## Worked example: tuning the volume per atom of AlCoAg2 (P3m1) through the strain along [11-20] under uniaxial stress

Suppose we need AlCoAg2 (P3m1) with a volume per atom of 14.536 Å³, within 0.005 Å³. Which strain along [11-20] under uniaxial stress achieves this? Calculations with PBEsol in VASP will tell. Calculations are available only at the following settings: -0.75, 0, +0.75 and +1.5 %.

The first run, at 0 %, gives 14.571 Å³.

Recall that stretching a crystal usually gives it more volume. The value so far being too high, the next run takes -0.75 %, and the result is 14.534 Å³. Here the result meets the target within the tolerance, and the search is complete after two runs.